At which biaxial strain in the (010) plane does the strain normal to the plane of Sc3CoB2C2 (Imm2) reach 0.759 % within 0.080 %? Determined by calculations with PET-OMat-S in UPET 0.3.1. Runs are possible only at -1, -0.5, +0.5 and +1 %.

First run at +0.5 % gives -0.460 %.

Current value: too low. Because a crystal that is stretched in a plane usually gets thinner across it, the search moves to -1 % and obtains 0.754 %. That matches 0.759 % within tolerance, and the search stops here, after two runs.